# Search over biaxial strain in the (110) plane for a chosen mean nearest-neighbour distance in Ge (diamond)

The mean nearest-neighbour distance of Ge (diamond) is to be brought to 2.4111 Å, within 0.0030 Å, by adjusting the biaxial strain in the (110) plane. Each setting is calculated with Tersoff using LAMMPS. Calculations are available only at the following settings: -3, -2, -1 and 0 %.

The first setting tried is −3 %, and the value there is 2.3948 Å. It is known that stretching a crystal usually moves its atoms apart. With the current value too low, the next run therefore uses −2 % and returns 2.4127 Å. The result agrees with the target of 2.4111 Å within the tolerance, so the search stops here. Between the runs, interpolation puts exactly 2.4111 Å at about −2.09 %.